Finding the pressure that gives SiPbN2F2 (Cmmm) a chosen lattice parameter a

At which pressure does SiPbN2F2 (Cmmm) reach a lattice parameter a of 6.178 Å, within 0.004 Å? We answer this with PBEsol calculations in GPAW. Runs can only be done at 0, 2.5, 5 and 7.5 GPa.

First, at 5 GPa: 6.200 Å.

The value so far is too high. Since pressure usually shortens the lattice parameters, the next run uses 7.5 GPa, which gives 6.177 Å. That is close enough to the target of 6.178 Å, and the search stops here.